The task: among 12 films with (110) faces, find one with an ionisation energy of 5.86 eV, within 0.10 eV. Each candidate is calculated in turn with SCAN in VASP 6.6.1. The geometry was not relaxed here. That step used PBE beforehand. Below is the band gap of each candidate, taken from earlier calculations.

| candidate | crystal structure | film | band gap (eV) |
|---|---|---|---|
| SiO2(110) | C222_1 | 13.2 Å | 2.008 |
| MgGeP2(110) | I-42d | 6.2 Å | 0.755 |
| Sn4PbTe5(110) | I4/mmm | 6.4 Å | 0.638 |
| CsKF2(110) | P4/mmm | 11.7 Å | 5.215 |
| BP(110) | zinc blende | 9.6 Å | 0.789 |
| TiSnO4(110) | I4_1md | 9.5 Å | 2.751 |
| HgTe(110) | zinc blende | 7.1 Å | 0.708 |
| RbNaICl(110) | P4mm | 12.9 Å | 4.471 |
| AlN(110) | zinc blende | 9.3 Å | 3.010 |
| KAg3Se2(110) | C2/m | 12.7 Å | 1.773 |
| YN(110) | rock salt | 3.5 Å | 1.018 |
| SiGe(110) | zinc blende | 6.0 Å, H-capped | 1.822 |

A rule from earlier results applies to films with (110) faces. Those with a larger band gap mostly have a higher ionisation energy. So the band gap guides the choice. Candidate one is Sn4PbTe5(110). Its calculated ionisation energy is 4.09 eV. Below target, so the search turns to a larger band gap. AlN(110) has 3.010 eV and gives 5.90 eV. That is close enough to 5.86 eV. The search ends after two runs.